### Screening crystals that contain titanium by volume per atom

Among 13 crystals that contain titanium, I want one whose volume per atom is 18.8 Å³, within 0.2 Å³. I run r2SCAN in the unnamed plane-wave code, one candidate after another.

The mean atomic mass is known in advance for all candidates:

```json
[
  {"candidate": "TiTaNb5Ru7", "structure": "Amm2", "mean atomic mass (u)": 100.1},
  {"candidate": "TiZn2SnO6", "structure": "R3", "mean atomic mass (u)": 39.3},
  {"candidate": "TiGeSb", "structure": "P4/nmm", "mean atomic mass (u)": 80.8},
  {"candidate": "HfTi3O8", "structure": "Amm2", "mean atomic mass (u)": 37.5},
  {"candidate": "TiAlAg", "structure": "I4mm", "mean atomic mass (u)": 60.9},
  {"candidate": "HfTi2TaSi4", "structure": "Pmm2", "mean atomic mass (u)": 70.9},
  {"candidate": "Ti2VC3", "structure": "P-3m1", "mean atomic mass (u)": 30.5},
  {"candidate": "Ti2Fe4SnC", "structure": "P4/mmm", "mean atomic mass (u)": 56.2},
  {"candidate": "TiTaAl5Mo", "structure": "P4/mmm", "mean atomic mass (u)": 57.5},
  {"candidate": "Ti2V2Si4As3P", "structure": "I4mm", "mean atomic mass (u)": 47.1},
  {"candidate": "TiPdSi2", "structure": "Pmmm", "mean atomic mass (u)": 52.6},
  {"candidate": "SrTi2SnO6", "structure": "Amm2", "mean atomic mass (u)": 39.8},
  {"candidate": "TiTaC", "structure": "P3m1", "mean atomic mass (u)": 80.3}
]
```

I rely on a trend seen in earlier results for crystals that contain titanium: a higher mean atomic mass usually means a larger volume per atom.

The first calculation, for SrTi2SnO6, gives 12.4 Å³.

That is below the target. Next is TiGeSb, with a higher mean atomic mass of 80.8 u. Result: 18.8 Å³.

This is the crystal I was looking for.